## The pressure at which TiReSe4 (P-6m2) reaches a chosen volume per atom

The question was at which pressure the volume per atom of TiReSe4 (P-6m2) comes to 19.47 Å³, within 0.04 Å³. I answered it by calculations with PBE+D3(BJ) in GPAW. The calculations can only be carried out at 0, 0.5, 1, 1.5 and 2 GPa, so the answer is limited to these settings.

I began at 0 GPa, which gave 20.20 Å³.
It is known that pressure lowers the volume per atom. As the value was too high, the next run used 1 GPa, and the result was 19.80 Å³.
The last two runs, joined by a straight line, suggest about 1.83 GPa. At 2 GPa, the nearest setting available, the result was 19.45 Å³.
As this is within the tolerance, no further runs were needed. The search took three runs in total.